The question is which strain along [001] under uniaxial stress gives Al4SbAsP2 (Pmm2) a maximum zone-centre phonon frequency without LO shift of 412.10 cm⁻¹, to within 0.50 cm⁻¹, and it is answered by GFN1-xTB calculations in tblite. Here the available settings are -1.5, 0, +1.5 and +3 %, and results exist for no others.

The first run, at +1.5 %, gives 406.27 cm⁻¹. That lies below the target. To learn which way to move, we add a run at +3 %, which gives 402.68 cm⁻¹.

Drawing a straight line through the last two results, we expect the target near −0.9 %. We therefore run at −1.5 %, the closest available setting, and obtain 411.91 cm⁻¹. This meets the target of 412.10 cm⁻¹ within the tolerance, which ends the search.